Here is how I found the biaxial strain in the (0001) plane at which Ga7InSe7S (P3m1) has a band gap of 0.9 eV, to within 0.1 eV. All runs were done with r2SCAN+D3(BJ) in VASP. The settings open to us are 0, +1, +2 and +3 %, and no other values can be run.

At +3 %, the first calculation came out at 0.7 eV.
Because the run at the end of the range already gave too low a value, the remaining candidates all lay on one side of it. Of those, +2 % was next, and it gave 0.9 eV.
Since this lies within the tolerance, the search was complete after two runs.